Finding the biaxial strain in the (010) plane at which SiO2 (C222_1) reaches a set band gap

Goal: the biaxial strain in the (010) plane at which the band gap of SiO2 (C222_1) reaches 5.527 eV, within 0.004 eV. Calculations use PBEsol in VASP. Calculations can be done for 0, +0.8, +1.6 and +2.4 % and for no other settings.

The first run is at 0 %. It gives 5.580 eV. Run one was at an extreme setting. The value was above the target. Only one direction is left to search. +1.6 % was tried next. Result: 5.524 eV. This lies within the tolerance. The search ends. Between the runs, interpolation gives about +1.514 % for exactly 5.527 eV.